Sought: the biaxial strain in the (001) plane at which the volume per atom of Al2CuRh (P4mm) reaches 14.4 Å³, within 0.1 Å³. This is answered by calculations with PBE in SIESTA 5.4.2. Calculations are possible at -2, -1, 0, +1 and +2 % and at no other setting.

A first run at 0 % gives 14.1 Å³.

The value so far is too low. Since stretching a crystal usually gives it more volume, +2 % was run next. It gave 14.4 Å³.

The target of 14.4 Å³ is met within the tolerance. The search is complete after two runs.